Calculations with PBEsol in GPAW are used to find out at which share of Si replaced by Ge the distance to the site's neighbours of TiSi (Pnma) equals 2.601 Å, to within 0.002 Å. The set of settings for which runs can be carried out is fixed to 0, 6.25, 12.5 and 25 %.

A first run is made at 0 %. It gives 2.559 Å. Because the first run was made at an extreme setting and came out too low, every remaining choice lies on one side of it. The workflow therefore moves to 6.25 %, and this run returns 2.593 Å. The last step went the right way but not far enough, so the next run is at 12.5 %, further on. It gives 2.596 Å. The last two results define a straight line that reaches the target at about 22.9 %. Since the closest setting available is 25 %, the next run uses it and gives 2.601 Å. This value matches 2.601 Å within the tolerance, which ends the search.